From a set of 10 crystals of space group Cmmm that contain fluorine, a crystal with a band gap of 3.7 eV, allowing a deviation of 0.1 eV, is to be found. Each candidate is calculated individually in VASP at the r2SCAN level. The crystal structures used here had been relaxed beforehand with PBEsol.

The following table gives the known mean atomic mass of every candidate.

```
candidate  mean atomic mass (u)
CaZnF4                     30.2
AgAsF4                     43.1
AgBiF4                     65.5
AuAsF4                     58.0
AgSbF4                     50.9
K2BiSbF12                  39.8
Li2YTe2F                   62.8
SiPbN2F2                   50.2
NbAsF                      62.3
MnNiF4                     31.6
```

The choice of candidates is guided by earlier results for crystals of space group Cmmm that contain fluorine, in which a higher mean atomic mass mostly goes with a smaller band gap. The calculation of AgAsF4 is carried out first and gives 1.6 eV. A lower mean atomic mass is sought in the next candidate because the last result lies below the target. This leads to CaZnF4, with 30.2 u, which gives 5.6 eV. Drawing a straight line through the last two points, the target should sit near a mean atomic mass of 36.3 u. K2BiSbF12 is nearest among those left, with 39.8 u, and comes out at 3.7 eV. The target is met by K2BiSbF12, with a value of 3.7 eV. The search required three runs.